The target is a volume per atom of 17.0 Å³ for TaWS4 (P-6m2), with a tolerance of 0.1 Å³. The setting varied is biaxial strain in the (0001) plane, and each point is calculated with LDA in SIESTA 5.4.2. Only -1.5, 0, +1.5 and +3 % can be used as settings for the runs.

At +3 %, the first calculation yields 18.3 Å³. The value so far is too high. Since stretching a crystal usually gives it more volume, the next run uses +1.5 %, which gives 17.9 Å³. The last two runs, joined by a straight line, point to about -1.9 %. At -1.5 %, the nearest setting available, the result is 17.0 Å³. This meets the target within the tolerance, which ends the search.